The minimum direct gap of ScGaB2N4 (Amm2) as a function of strain along [010] under uniaxial stress: locating a target value

Using PBEsol in VASP, we search for the strain along [010] under uniaxial stress at which the minimum direct gap of ScGaB2N4 (Amm2) equals 1.967 eV, give or take 0.005 eV. Calculations are available only at -0.5, 0, +0.5 and +1 %, so the answer has to be one of these settings.

A first calculation at 0 % yields 1.940 eV.
The result lies below the target, and the direction is not yet known, so we add a run at -0.5 %. It gives 1.969 eV.
This is within the tolerance, so the search ends here.